At what biaxial strain in the (100) plane is the in-plane stress of PbZrO3 (P4mm) equal to −1.689 GPa, within 0.300 GPa? We settle this with PBE calculations in SIESTA 5.4.2. Calculations can be done at -1.5, -0.75, +0.75 and +1.5 % and at no other settings.

We start at +1.5 % and get 2.904 GPa.

We are too high at the moment. Recall that more stretching needs more tensile stress. Following that, we try −0.75 % next, which gives −1.808 GPa.

That meets the target, so we stop after two runs.